The task is to find the pressure at which the minimum direct gap of SiGeO4 (Ima2) reaches 4.152 eV, within 0.010 eV. We answer it with PBE calculations in Quantum ESPRESSO 7.5. Calculations are available only at 0, 1.5, 3 and 6 GPa, so the answer has to be chosen from among these settings.

Starting at 0 GPa, the result is 3.921 eV.

We started at one end of the available settings, and the value there is too low. Only the settings on the opposite side can help, so the next run uses 3 GPa and yields 4.047 eV.

Taking the last two runs as points on a straight line puts the target at roughly 5.5 GPa. Running at 6 GPa, as near to that as the settings allow, gives 4.149 eV.

The result agrees with 4.152 eV to within the tolerance, and no further runs are needed.